The search covers 17 crystals that contain germanium, looking for an effective hole mass of 1.474 mₑ within 0.070 mₑ. I calculated the effective hole mass for one candidate at a time, with SCAN in VASP. The crystal structures themselves had been relaxed beforehand with a different method, PBE.

Previous calculations provide the band gap of all candidates, as follows:

| candidate | structure | band gap (eV) |
|---|---|---|
| SiGeSn2O8 | Cmm2 | 1.716 |
| Ge4Te3Se | R3m | 0.379 |
| Zr3GeO8 | P2/m | 2.720 |
| ZrSi2GeO8 | P2/m | 1.930 |
| Ge4SN4O | Cm | 2.677 |
| SiGeO4 | I4_1md | 3.295 |
| Ge4SnTe4S | R3m | 0.625 |
| MgGeN2 | R-3m | 2.685 |
| HfSi2GeO8 | P2/m | 2.410 |
| Hf4SiGeSn2O16 | Pmmm | 2.418 |
| SiGeSn2O8 | Cmmm | 1.630 |
| Si2GeSnO8 | Cmmm | 2.788 |
| Si2Ge3Sn | I-4m2 | 0.354 |
| Ge4TeSe3 | R3m | 0.388 |
| Si3Ge7 | R3m | 0.575 |
| GeSn2Te2Se | P3m1 | 0.415 |
| ZnGeN2 | R-3m | 0.998 |

The choice is guided by earlier results for crystals that contain germanium: in those, a larger band gap mostly came with a larger effective hole mass. Starting with Si2Ge3Sn, the calculated effective hole mass is 0.070 mₑ. The value is too low. Going to a larger band gap leads to HfSi2GeO8 at 2.410 eV, which gives 1.559 mₑ. Too high, so the next choice is a crystal whose band gap is smaller. That is SiGeSn2O8 (Cmm2), at 1.716 eV, and it comes out at 1.557 mₑ. The value is too high. Going to a smaller band gap leads to SiGeSn2O8 (Cmmm) at 1.630 eV, which gives 1.446 mₑ. That is close enough to 1.474 mₑ, so the search stops with this crystal.